The aim is to find, among 11 elemental crystals, one with a longitudinal speed of sound of 3.931 km/s ± 0.100 km/s. Candidates are calculated one by one with PET-OMAD-S in UPET. The mean nearest-neighbour distance of each candidate is known from earlier calculations:

```
candidate	mean nearest-neighbour distance (Å)
Cu (R-3m)	2.5181
Ir (fcc)	2.7075
Ag (fcc)	2.8635
In (Cmce)	2.8427
Tc (hcp)	2.6878
Rh (R-3m)	2.6635
Ti (P6/mmm)	2.6696
Sr (hcp)	4.1905
Lu (hcp)	3.3526
Ru (hcp)	2.6301
Ga (Cmce)	2.4827
```

Earlier data on elemental crystals show a trend. A larger mean nearest-neighbour distance mostly comes with a lower longitudinal speed of sound.

Sr is calculated first. The longitudinal speed of sound is 2.675 km/s. The result falls short of the target. We move to Lu, with a smaller mean nearest-neighbour distance of 3.3526 Å, and get 2.792 km/s. Too low. Next is Ag, whose mean nearest-neighbour distance is smaller at 2.8635 Å. The result is 3.930 km/s. This meets the target. Ag gives 3.930 km/s. The search took three runs.